Calculations with PET-OMat-S in UPET are used to determine the biaxial strain in the (10-10) plane at which AlBAsN (R3m) has a minimum optical phonon frequency of 142.2 cm⁻¹, to within 0.7 cm⁻¹. It should be kept in mind that the calculations were restricted to -2.25, -1.5, -0.75 and 0 %.

At -0.75 %, the initial run returns 150.6 cm⁻¹. Being above the target, this result calls for a second run to fix the direction. At -2.25 %, the value is 140.6 cm⁻¹. The runs at -2.25 % and -0.75 % enclose the target. A calculation at -1.5 %, between them, gives 143.9 cm⁻¹. The settings -2.25 % and -1.5 % are neighbours in the available range, and the target of 142.2 cm⁻¹ lies between their results, yet neither result falls within the tolerance. The closest is -2.25 %, with 140.6 cm⁻¹. A straight line between the two results would reach the target at about -1.89 %.